Finding the biaxial strain in the (001) plane that sets the volume per atom of VGaSb4O10 (Cm)

This search looks for the biaxial strain in the (001) plane at which VGaSb4O10 (Cm) has a volume per atom of 15.024 Å³, within 0.030 Å³. Each run uses PBE in VASP 6.6.1. Runs are available only at -2.4, -1.6, -0.8 and 0 %.

At 0 %, the first run gives 15.449 Å³.

The last result was too high. The next setting was chosen on the side indicated by a known effect. That effect is that stretching a crystal usually gives it more volume. With -0.8 %, the value is 15.232 Å³.

A linear estimate from the last two runs puts the target near -1.57 %. The closest setting is -1.6 %, which gives 15.023 Å³.

The search finished after three runs. The last result is within the tolerance.